The question here concerns ZnCd2SeS2 (Imm2): what strain along [010] under uniaxial stress brings its volume per atom to 23.85 Å³, give or take 0.02 Å³? Calculations with Stillinger-Weber, carried out in LAMMPS 22 Jul 2025, provide the answer. The calculations, however, can only be carried out at -3.6, -2.4, -1.2 and 0 %, and at no other settings.

At 0 %, the initial run gives a value of 24.12 Å³. The result up to this point is too high. It is known that stretching a crystal usually gives it more volume, so the setting has to be shifted accordingly, and with -1.2 % the calculation gives 23.98 Å³. A straight line through the last two runs reaches the target at about -2.3 %. The nearest available setting is -2.4 %, and there the result is 23.84 Å³. With this result inside the tolerance, the search stops, having taken three runs in total.